## Which of the crystals that contain silver has the required mean nearest-neighbour distance

Among 14 crystals that contain silver, which has a mean nearest-neighbour distance of 2.651 Å, within 0.010 Å? We calculate the mean nearest-neighbour distance for one candidate after another with r2SCAN+SOC in the unnamed code.

Each candidate's mean atomic mass, known in advance, is given below.

| candidate | structure | mean atomic mass (u) |
|---|---|---|
| TlAgSe2 | I-42d | 117.55 |
| BaAgP | P6_3/mmc | 92.06 |
| Cu2AgSn3 | R-3c | 98.52 |
| AlAg | P2_13 | 67.43 |
| KAgPdBr4 | Pmmm | 81.86 |
| InAgSe2 | I-42d | 95.16 |
| La2CuAg | P4/mmm | 112.31 |
| Ag3Pt | Cu3Au type | 129.67 |
| VAg3O4 | I-42m | 54.82 |
| Ag3Au2 | R-3m | 143.51 |
| InAg6Sn | P-6m2 | 110.09 |
| Na7Ag2P3 | C2/m | 39.13 |
| Ta3AgPtW3 | Pmmm | 174.66 |
| Ag3Pt | I4/mmm | 129.67 |

For crystals that contain silver, earlier results indicate that the mean nearest-neighbour distance is mostly larger where the mean atomic mass is higher. The choice of candidates follows this trend.

We begin with La2CuAg and obtain 3.191 Å.

This result is too high. A crystal with a lower mean atomic mass is tried next. That is VAg3O4, with a mean atomic mass of 54.82 u. It gives 1.946 Å.

Linear estimate from the last two points: a mean atomic mass of about 87.37 u. The closest remaining candidate is BaAgP, at 92.06 u, which gives 2.875 Å.

Drawing a straight line through the last two points gives a target mean atomic mass of about 83.08 u. The candidate closest to this is KAgPdBr4, with 81.86 u. It yields 2.679 Å.

A straight line through the last two results puts the target at a mean atomic mass of about 80.40 u. Of the remaining candidates, AlAg comes nearest (67.43 u). It gives 2.645 Å.

At 2.645 Å, AlAg fulfils the condition, and the search is complete after five runs.